## Searching crystals of four elements for a wanted band gap

We search 12 crystals of four elements for a band gap of 2.186 eV, within 0.100 eV, using r2SCAN calculations in VASP 6.6.1, one candidate after another. Structures were not relaxed with the method used here but earlier, with PBE. The mean atomic mass of each candidate is already known and is listed below:

```
candidate          mean atomic mass (u)
ZnHgPt2F12 (P-1)                  55.26
LiAgPdO2 (Imm2)                   50.65
SrZrPd4Si4 (P4mm)                 71.69
MgHg3Ge2Se8 (C2)                 100.22
HfSn2Pb3O9 (Cmmm)                 78.77
Ga3InSb2As2 (R3m)                 89.67
Ni2W2CS (Pmn2_1)                  88.19
Sr2CaZr2O7 (I4mm)                 42.48
CoPdRu2Si8 (R-3m)                 49.35
GaPb3PO7 (P6_3mc)                 69.52
SrTi2PbO6 (Pmm2)                  48.65
ScAl2GaO6 (R3)                    26.46
```

To pick the next candidate, we use a trend seen in earlier results for crystals of four elements: a higher mean atomic mass mostly comes with a smaller band gap.

First, Ni2W2CS is calculated, giving 0.000 eV.

That is too low, so the next candidate should have a lower mean atomic mass: ZnHgPt2F12, with 55.26 u. It gives 2.162 eV.

That is within the tolerance, so this crystal is the answer, found after two runs.